Picking from crystals of four elements by formation energy

Among 13 crystals of four elements I want to find one with a formation energy of -0.5895 eV/atom, within 0.1000 eV/atom. The formation energy is computed with PBEsol in SIESTA for one candidate after another.

What I have to start with is the mean atomic mass of each candidate, listed below.

| candidate | structure | mean atomic mass (u) |
|---|---|---|
| Sr2NbSnO6 | P4/mmm | 48 |
| Y2Ni3PCl | R3m | 60 |
| YScAl2N4 | P4mm | 30 |
| KZr2AlO6 | Amm2 | 34 |
| Mg6BiSbAs2 | Fmm2 | 63 |
| NaLiNb2O6 | R3 | 31 |
| ScGaCu2S4 | I-42m | 46 |
| Mg2SiGeO6 | Cm | 25 |
| PtGe4Te2Se3 | R3m | 98 |
| ZrCdB2O6 | R-3 | 32 |
| Mn3Cu3Sb2As | P3m1 | 75 |
| Y6ScInN8 | R-3m | 50 |
| VWCN | I-4m2 | 65 |

Among crystals of four elements, a higher mean atomic mass has mostly gone with a higher formation energy in earlier results, so I let that steer the search.

To begin, I calculate YScAl2N4 and obtain a formation energy of -1.6811 eV/atom. Too low, then. I move to Y6ScInN8, whose mean atomic mass is higher at 50 u, and get -1.8570 eV/atom. The result for Y6ScInN8 moved away from the target, against the rule of thumb, so the mean atomic mass is not all that matters. I carry on with the search. Since the value lies below the target, I choose a crystal with a higher mean atomic mass. This is Mn3Cu3Sb2As (75 u), which gives 0.2378 eV/atom. Drawing a straight line through the two latest points, I expect the target at a mean atomic mass of about 65 u. I take VWCN, at 65 u, the nearest one left, and obtain -0.5245 eV/atom. The result lies within the tolerance of the target, which makes this the crystal I wanted.